Screening crystals that contain lithium by minimum direct gap

Target: a minimum direct gap of 3.536 eV, give or take 0.070 eV. Candidates: 10 crystals that contain lithium. Method: PBE+D3(BJ) in Quantum ESPRESSO 7.5, one crystal per run.

The table lists the volume per atom of every candidate, taken from earlier calculations.

| candidate | volume per atom (Å³) |
|---|---|
| Li2TeO3 (C2/c) | 12.993 |
| LiNO3 (R3m) | 11.306 |
| LiP2HO6 (R32) | 6.801 |
| LiBiSCl2 (Cmcm) | 21.340 |
| LiPO3 (R3m) | 15.577 |
| LiSi2N3 (Cmc2_1) | 9.631 |
| LiGaH4O4 (P2/m) | 7.620 |
| LiCuBr2 (P-4m2) | 21.772 |
| Li2CdSiS4 (I-4) | 20.099 |
| LiInI2Br2 (P2/m) | 30.809 |

Earlier results on crystals that contain lithium link the two properties. Where the volume per atom is larger, the minimum direct gap is mostly smaller, and this guides which candidate to try. First candidate: LiInI2Br2. Its minimum direct gap comes out at 1.647 eV. The result is below the target, so we move to a smaller volume per atom. Li2CdSiS4 has 20.099 Å³ and gives 3.415 eV. The value falls short. A smaller volume per atom should help, so LiPO3, at 15.577 Å³. It gives 3.384 eV. LiPO3 went the wrong way, against the rule of thumb. The volume per atom does not decide everything. We continue. Since that is too low, we pick a crystal with a smaller volume per atom, namely Li2TeO3 at 12.993 Å³. It gives 3.519 eV. This crystal meets the condition, and the search ends here.